Search over biaxial strain in the (11-20) plane for a target volume per atom of TaNbCN (P3m1)

The task was to determine at which biaxial strain in the (11-20) plane TaNbCN (P3m1) has a volume per atom of 13.97 Å³ to within 0.02 Å³. I answered it with PET-OMat-S runs in UPET. Calculations can be carried out at -2.4, -1.2, 0, +1.2 and +2.4 % and at no other setting.

I started at 0 % and obtained 13.87 Å³. The last value was too low. Because stretching a crystal usually gives it more volume, I chose +2.4 % for the next run, and it gave 14.09 Å³. The linear estimate from the two latest runs is +1.1 %. Taking the nearest setting, +1.2 %, I obtained 13.97 Å³. With 13.97 Å³ at +1.2 %, the target of 13.97 Å³ is met after three runs.